Finding the biaxial strain in the (0001) plane that gives Nb6Co7 (R-3m) a chosen maximum atomic spin moment

We vary the biaxial strain in the (0001) plane for Nb6Co7 (R-3m). The goal is a maximum atomic spin moment of 1.071 μB, within 0.030 μB. The calculations use PBEsol in SIESTA 5.4.2. The calculations can be done only at 0, +1, +2 and +3 %.

The first run is at 0 %. It gives 0.331 μB. The first run sits at one end of the available settings. Its value is too low. Settings on one side remain to be tried. Next comes +2 %, with a result of 0.994 μB.

The step went in the right direction. It was not large enough. At +3 % we get 1.140 μB. Here the target of 1.071 μB lies between two neighbouring settings, +2 % and +3 %. Neither of their results is within the tolerance. Of the two, +3 % comes closest, at 1.140 μB. Interpolating linearly, the target would be met at about +2.5 %.

Here are all of these runs in one table. The first row is the earliest run.

```
strain (%),max. spin moment of an atom (μB)
0,0.331
2,0.994
3,1.140
```